The question here is which of 9 films with (11-20) faces that contain silver has a maximum atomic spin moment of 1.88 μB, within 0.09 μB. The maximum atomic spin moment is calculated for one candidate at a time with PBEsol in VASP 6.6.1. Earlier calculations give the density of states near the Fermi level of each candidate, as listed below.

```
candidate	crystal structure	film	DOS within 0.2 eV of the Fermi level (states/eV per atom)
CrAgTe2(11-20)	P-3m1	8.3 Å	0.33
AlCo3Ag2(11-20)	–	8 Å, Al at the surface	0.81
CrAgTeSe(11-20)	R3m	8.6 Å	0.44
CoCuAg(11-20)	P3m1	6.6 Å	0.87
CoAg2Sn2(11-20)	P-6m2	4.4 Å	0.92
CoAg(11-20)	–	8 Å, Ag at the surface	1.06
CoCu2Ag(11-20)	P-6m2	3.9 Å	0.63
Co3CuAg2(11-20)	–	8 Å, Cu at the surface	1.01
Ni3Cu2Ag(11-20)	–	7 Å, Ag at the surface	1.07
```

Within films with (11-20) faces that contain silver, earlier results show that the maximum atomic spin moment is mostly smaller where the density of states near the Fermi level is higher. This tendency guides the selection.

For AlCo3Ag2(11-20), the first candidate, the maximum atomic spin moment comes out as 1.77 μB. Since the value is too low, a crystal with a lower density of states near the Fermi level is chosen next. This is CoCu2Ag(11-20), with 0.63 states/eV per atom, and it gives 1.88 μB. CoCu2Ag(11-20) meets the target with 1.88 μB, after two runs.